## Screening crystals of space group I-4 that contain selenium for a given band gap

The aim was to find, among 12 crystals of space group I-4 that contain selenium, a crystal whose band gap is 2.97 eV to within 0.09 eV. Each candidate was calculated separately using HSE06 in VASP. The crystal structures had been relaxed with r2SCAN before these calculations.

The mean atomic mass is already known for all candidates:

| candidate | mean atomic mass (u) |
|---|---|
| LiGaSiSe4 | 60 |
| Zn4BeSe5 | 67 |
| Cu2ZnSnSe4 | 78 |
| ZnAlGaSe4 | 68 |
| BeAg2SnSe4 | 82 |
| ZrZnCu2Se4 | 75 |
| BeAg2PbSe4 | 93 |
| InAgAuBSe4 | 93 |
| GaCuSiSe4 | 68 |
| Ga2CuAgSe4 | 78 |
| MgAg2GeSe4 | 79 |
| CuAg2PSe4 | 78 |

Among crystals of space group I-4 that contain selenium, a higher mean atomic mass has generally gone together with a smaller band gap in earlier results. The selection here is guided accordingly. For the first candidate, BeAg2PbSe4, the band gap comes out as 0.62 eV. Too low, so ZnAlGaSe4 was next, as its mean atomic mass of 68 u is lower. The result was 3.00 eV. This is the crystal in question, and the search ends after two runs.